## Adjusting biaxial strain in the (0001) plane to reach a set volume per atom for GaInSe2 (P-3m1)

Calculations with PBE+D3(BJ) in GPAW serve to determine the biaxial strain in the (0001) plane at which GaInSe2 (P-3m1) reaches a volume per atom of 25.969 Å³, within 0.090 Å³. The accessible settings are limited to -2.4, -1.2, 0, +1.2 and +2.4 %, and no intermediate values can be run.

The search starts at 0 %, which gives 26.844 Å³. At this stage the value is too high. Given that stretching a crystal usually gives it more volume, −2.4 % is the setting to try next, and it gives 25.913 Å³. Here the result falls within the tolerance, which concludes the search. For exactly 25.969 Å³, interpolation between runs gives about −2.26 %.